Finding the biaxial strain in the (0001) plane that gives CdCO3 (R-3c) a target birefringence

This search asks at which biaxial strain in the (0001) plane the birefringence of CdCO3 (R-3c) reaches -0.2828, within 0.0040. PBEsol calculations in VASP answer it. The data set contains runs at 0, +1.5, +3 and +4.5 % only.

Starting at 0 %, the calculation gives -0.2559. A value that is too high at the outermost setting leaves only one direction open. The search therefore tries +3 % next and obtains -0.2928. The last two runs, joined by a straight line, point to about +2.2 %. The closest available setting, +1.5 %, gives -0.2740. Between +1.5 % and +3 % the result passes the target of -0.2828, but both values stay outside the tolerance and no further setting is available. The best result is -0.2740, at +1.5 %. A straight line through the two results reaches the target at about +2.2 %.